Memo: pressure needed to reach a target minimum optical phonon frequency for Ni3Pt (Cu3Au type)

To find the pressure that brings the minimum optical phonon frequency of Ni3Pt (Cu3Au type) to 156 cm⁻¹ (within 1 cm⁻¹), a series of PBE calculations was run in the unnamed plane-wave code. Runs are available only at 0, 2, 4, 6 and 8 GPa.

Run 1 was made at 0 GPa and gave 150 cm⁻¹.
Run one was made at the end of the range and returned too low a value. That leaves settings on one side only. 2 GPa comes next and gives 153 cm⁻¹.
On a linear estimate the target lies at about 4.0 GPa. Running at the nearest available setting, 4 GPa, yields 156 cm⁻¹.
That is within tolerance of the target, so the search stops here.